Calculations with PBE in VASP were used to establish the strain along [001] under uniaxial stress at which W2MoO9 (Cmmm) attained a volume per atom of 15.23 Å³, with a tolerance of 0.02 Å³. The grid of settings comprised -1.6, -0.8, 0, +0.8 and +1.6 % only.

The initial setting was +0.8 %, giving 15.45 Å³. The value obtained so far was too high. Since stretching a crystal usually gives it more volume, the next run used -0.8 %, which gave 15.24 Å³. With this result inside the tolerance, the search ended.